**The biaxial strain in the (0001) plane at which LuYSe2F2 (R-3m) attains a specified in-plane stress**

The aim is to find the biaxial strain in the (0001) plane at which LuYSe2F2 (R-3m) attains an in-plane stress of −3.136 GPa (tolerance 0.300 GPa). Calculations with r2SCAN+D3(BJ) in the unnamed code are used to answer this. The runs were restricted to -1.6, -0.8, +0.8 and +1.6 %, and no other settings can be evaluated.

At +1.6 %, the initial calculation yields 2.497 GPa. At this stage the result is too high. It is known that more stretching needs more tensile stress. The search therefore moves to +0.8 %, where the value is 1.256 GPa.

A linear estimate from the last two results places the target near −2.03 %. At −1.6 %, the closest setting available, the value is −2.976 GPa. The target is thereby reached within the tolerance, which ends the search after a total of three runs.